Task: among 12 films with (110) faces, find one whose density of states near the Fermi level is 0.241 states/eV per atom, within 0.050 states/eV per atom. The density of states near the Fermi level comes from PBE calculations in CP2K, done one at a time. Known values of the mean nearest-neighbour distance, from earlier calculations, are listed for each candidate below.

```
candidate,crystal structure,film,mean nearest-neighbour distance (Å)
TiAlCo2(110),–,"8 Å, Ti at the surface",2.4368
NbPt2(110),Immm,9.1 Å,2.6995
Pd(110),fcc,7.0 Å,2.7238
HfAlAu4(110),–,"9 Å, Hf at the surface",2.7394
ScAg(110),CsCl type,12.0 Å,2.9146
TiV2W(110),Heusler,4.3 Å,2.4902
LuTiN2(110),P4/mmm,8.9 Å,2.1564
TiRu2W(110),P4/mmm,10.4 Å,2.6098
BaNi2As2(110),C2/m,11.8 Å,2.5043
Mo(110),bcc,8.9 Å,2.6677
TaNbC2(110),P4/mmm,4.4 Å,2.1363
Al2NiCu(110),P4/mmm,6.1 Å,2.4983
```

In films with (110) faces, as earlier results show, the density of states near the Fermi level mostly rises with the mean nearest-neighbour distance: a larger mean nearest-neighbour distance goes with a higher density of states near the Fermi level. This guides the search. The first calculation, for TiAlCo2(110), gives 0.933 states/eV per atom. That is too high, so the next candidate has a smaller mean nearest-neighbour distance: LuTiN2(110), with 2.1564 Å. It gives 0.244 states/eV per atom. That settles it: this is the crystal that was looked for.